The task was to find the biaxial strain in the (010) plane that brought the volume per atom of NiCu4AgSn2 (Pm) to 15.07 Å³, within 0.02 Å³. Calculations were done with MACE-MPA-0 in MACE 0.3.16. The available runs covered -0.8, 0, +0.8 and +1.6 % and no other settings.

A first run at +1.6 % gave 15.17 Å³. The result so far was too high. It is known that stretching a crystal usually gives it more volume, so 0 % was chosen next and gave 14.95 Å³. Following a straight line through the previous two runs to about +0.87 %, we ran at the nearest setting, +0.8 %, and obtained 15.06 Å³. The value was within the tolerance, which ended the search.